For TaNbC2 (P-6m2), the question is what share of C replaced by O gives a density of states near the Fermi level of 0.413 states/eV per atom, within 0.005 states/eV per atom. Runs at different settings were calculated in CP2K 2026.2 with optB88-vdW. A separate method, PBE, was used to relax the crystal structures before these calculations were made. No settings other than 0, 6.25, 12.5 and 25 % can be used in the calculations.

The value at 6.25 %, the first setting tried, is 0.429 states/eV per atom. This is higher than the target. To see which direction helps, a second run is made at 12.5 %, with a result of 0.470 states/eV per atom.

The result is further from the target than before. The next run is therefore at 0 %, on the other side, and gives 0.416 states/eV per atom. The result is within the tolerance, so the search is complete after three runs.